## Finding a crystal with a wanted band gap among films with (11-20) faces that contain nitrogen

Goal of this workflow: among 12 films with (11-20) faces that contain nitrogen, find one whose band gap is within 0.10 eV of 2.34 eV. The candidates are calculated one at a time in VASP 6.6.1 at the r2SCAN level.

Earlier calculations give the mean nearest-neighbour distance of all candidates, collected in the following table.

| candidate | crystal structure | film | mean nearest-neighbour distance (Å) |
|---|---|---|---|
| ScAl3N4(11-20) | P3m1 | 6.4 Å | 1.851 |
| Al4PN3(11-20) | P3m1 | 8.2 Å | 1.901 |
| HfMoN2(11-20) | P-6m2 | 8.8 Å | 2.119 |
| Sc3AlN4(11-20) | R-3m | 7.8 Å | 2.076 |
| CaCN2(11-20) | R-3m | 5.6 Å | 1.509 |
| B2PN(11-20) | R3m | 8.6 Å | 1.633 |
| NaCNO(11-20) | R3m | 8.6 Å | 1.487 |
| HfTaN2(11-20) | P-6m2 | 6.0 Å | 2.087 |
| In3AsPN(11-20) | P3m1 | 6.0 Å | 2.345 |
| Hf2TiCN2(11-20) | P3m1 | 4.7 Å | 2.114 |
| ScAlN2(11-20) | R3m | 6.6 Å | 1.894 |
| ZrHfN2(11-20) | P-6m2 | 4.7 Å | 2.105 |

The search draws on a trend seen in earlier results for films with (11-20) faces that contain nitrogen: a larger mean nearest-neighbour distance mostly comes with a smaller band gap.

The first candidate is Al4PN3(11-20), and its band gap comes out at 1.42 eV. Too low, so we pick a candidate with a smaller mean nearest-neighbour distance. ScAl3N4(11-20) has 1.851 Å and gives 3.04 eV. That is too high, so we move to a crystal with a larger mean nearest-neighbour distance: ScAlN2(11-20), at 1.894 Å. It gives 2.37 eV. This is the crystal we were looking for, and the search ends here.